# Finding the biaxial strain in the (010) plane at which Si5GeN8 (Pm) reaches a target mean nearest-neighbour distance

The question is at which biaxial strain in the (010) plane the mean nearest-neighbour distance of Si5GeN8 (Pm) reaches 1.7357 Å, within 0.0020 Å. We answer it with PBEsol calculations in GPAW 26.7.0. The settings we can actually compute are -1.2, 0, +1.2 and +2.4 %, and no others.

Starting from 0 %, we obtain 1.7471 Å. We are too high at the moment. We know that stretching a crystal usually moves its atoms apart. That points to -1.2 %, which gives 1.7347 Å. That is within the tolerance, so the search stops here.